## Searching crystals of space group Imm2 that contain palladium for a wanted mean nearest-neighbour distance

We have 9 crystals of space group Imm2 that contain palladium. We want one whose mean nearest-neighbour distance is 2.50 Å, give or take 0.01 Å. The mean nearest-neighbour distance comes from PBEsol calculations in the unnamed code, one crystal after another.

The table below gives the mean atomic mass of all candidates. These values are known beforehand.

```
candidate   mean atomic mass (u)
PdRh7Mo                      103
Al5CoPd3                      57
CrPd3Rh5                      98
Pd3Rh5Mo                     103
PdPtW                        162
TaPd3Rh5                     113
KYPdO3                        47
Pd3Rh5W                      113
Mn3FeNiPd3                    75
```

Earlier results for crystals of space group Imm2 that contain palladium show that a higher mean atomic mass mostly goes with a larger mean nearest-neighbour distance. This guides the choice.

For Pd3Rh5W, the first candidate, the mean nearest-neighbour distance is 2.66 Å.

Above the target. Next candidate: Mn3FeNiPd3, with a lower mean atomic mass of 75 u. Result: 2.60 Å.

Since the result is too high, we choose a crystal with a lower mean atomic mass. This is Al5CoPd3, at 57 u. Its result is 2.49 Å.

The result is within the tolerance of the target. We have found the crystal.